Films that contain gallium: matching a target ionisation energy

The task is to find which of 15 films that contain gallium has an ionisation energy of 7.1 eV, within 0.1 eV. The ionisation energy is calculated for one candidate at a time, with PW91 in GPAW. Before these calculations, the structures had been relaxed with PBEsol. For each candidate, the band gap is known from previous calculations. The table collects these values.

```
candidate           crystal structure    film  band gap (eV)
LiGaO2(100)                    Pna2_1   8.1 Å          2.042
TaGaO4(110)                  I4_1/amd   9.1 Å          3.436
AlGaO3(11-20)                     R-3   7.3 Å          2.290
GaIn2As3(100)                    Imm2   8.4 Å          0.963
Ga2AsP(11-20)                     R3m   5.9 Å          0.307
AlGa2InS6(010)                     Cm   7.4 Å          0.681
Al2Ga3InSb6(10-10)               P31m  19.7 Å          0.640
ScGaN2(11-20)                    P3m1   5.0 Å          1.559
Al5GaN6(10-10)                   P31m  14.1 Å          3.007
Al2GaAsP2(11-20)                 P3m1   7.8 Å          1.217
GaInAs2(100)                   Pmn2_1   8.3 Å          1.057
GaInAsP(11-20)                   P3m1   8.1 Å          1.557
AlGa2As2P(100)                  I-4m2   5.9 Å          0.256
Al3GaSb3P(010)                     Cm  10.6 Å          0.570
GaInBP3(11-20)                   P3m1   7.5 Å          0.958
```

The candidates are films that contain gallium. For such films that contain gallium, earlier results link a larger band gap with a higher ionisation energy in most cases. The choice relies on this link.

First candidate: Ga2AsP(11-20). The calculation gives 5.2 eV.

The result is too low. Next comes AlGaO3(11-20), with a larger band gap of 2.290 eV. Its value is 7.1 eV.

It matches the target of 7.1 eV. The search stops after two runs.